**Tuning the volume per atom of MgZn2O3 (C2/m) through the strain along [100] under uniaxial stress**

To find the strain along [100] under uniaxial stress at which MgZn2O3 (C2/m) attains a volume per atom of 9.66 Å³, within 0.01 Å³, we performed a series of PBEsol calculations with VASP 6.6.1. Since runs are possible only at -0.8, 0, +0.8 and +1.6 %, the answer is restricted to these values.

The search started from +1.6 %, which gives a value of 9.68 Å³. It is known that stretching a crystal usually gives it more volume. As the current result was too high, this pointed to +0.8 % as the next setting, and the run there gave 9.65 Å³. The result is thus within the tolerance, and the search concluded after two runs in total. Interpolation between the existing runs indicates that exactly 9.66 Å³ corresponds to a setting of about +1.067 %.